## Search for the biaxial strain in the (001) plane that gives AlIn2SbP2 (Imm2) the wanted density

Using GPAW with PBEsol, a series of runs for AlIn2SbP2 (Imm2) was made to locate the biaxial strain in the (001) plane that gives a density of 4.75 g/cm³ to within 0.01 g/cm³. Only the settings -3, -2, -1 and 0 % were accessible in the calculations.

The search begins at 0 %, where the result is 4.63 g/cm³. Given that stretching a crystal usually lowers its density, and that the value so far is too low, the next setting is -2 %. It gives 4.72 g/cm³. From a straight line through the two most recent results, the target should be met at roughly -2.7 %. At -3 %, the nearest available setting, the result is 4.77 g/cm³. No available setting meets the target. Between the neighbouring settings -3 % and -2 % the results bracket 4.75 g/cm³, but both lie outside the tolerance. Linear interpolation gives about -2.6 % for the target, and the closest result is that of -3 %, at 4.77 g/cm³.